At which pressure does Al2GaInN4 (P-6m2) attain a lattice parameter a of 3.4282 Å, within 0.0020 Å? r2SCAN calculations in the unnamed code address this. We considered exclusively the values 0, 2, 4, 6 and 8 GPa.

Starting from 0 GPa, the result is 3.4535 Å. Physical reasoning sets the next step: pressure usually shortens the lattice parameters. As the value is too high, the search continues at 4 GPa and obtains 3.4372 Å. Linear estimation from the last two points suggests about 6.2 GPa, so 6 GPa is run next, yielding 3.4292 Å. This value is within the tolerance, and the search stops here after three runs.

All runs described above are listed below in the order in which they were performed.

| pressure (GPa) | a (Å) |
|---|---|
| 0 | 3.4535 |
| 4 | 3.4372 |
| 6 | 3.4292 |